**Target uniaxial stress for TiVSi4 (P2/c): a search over strain along [100] under uniaxial stress**

Here the strain along [100] under uniaxial stress is varied until the calculated uniaxial stress of TiVSi4 (P2/c) lies within 0.5 GPa of 2.2 GPa. All runs use LDA in GPAW. No runs can be made between the listed settings, which are -2, -1, +1 and +2 %.

A first calculation at −2 % yields −5.3 GPa. The latest result is too low. The next setting is taken from the side indicated by the fact that more stretching needs more tensile stress, so the search proceeds to +1 %, where the value is 2.4 GPa. Since the result falls inside the tolerance, the search is complete after two runs. An interpolation between the calculated points places the exact value of 2.2 GPa at about +0.92 %.